Screening of crystals of space group Imm2 for a prescribed minimum direct gap

Objective: identify which of 9 crystals of space group Imm2 has a minimum direct gap of 1.98 eV, within 0.07 eV. The minimum direct gap is calculated for one candidate at a time with r2SCAN+rVV10 in VASP. For each candidate, the mean nearest-neighbour distance from earlier calculations is as follows.

```
candidate  mean nearest-neighbour distance (Å)
Ge2N2O                                    1.79
Cd3Te2Se                                  2.71
WMo3Se2S6                                 2.42
Ga2InSbP2                                 2.44
SiGe3                                     2.39
Al2GaP3                                   2.36
Al2GaAs3                                  2.45
YScGaN3                                   2.20
Al2GaSb3                                  2.66
```

In earlier results for crystals of space group Imm2, crystals with a larger mean nearest-neighbour distance mostly had a smaller minimum direct gap, and this is used to direct the search.

1. The search begins with SiGe3, which gives 0.36 eV.
2. Since the value falls short of the target, the search moves to a smaller mean nearest-neighbour distance. Ge2N2O, at 1.79 Å, gives 3.62 eV.
3. From a linear estimate, the target corresponds to a mean nearest-neighbour distance near 2.09 Å. YScGaN3, with 2.20 Å, is the nearest remaining choice and gives 2.02 eV.

This crystal is the one sought, and the search ends.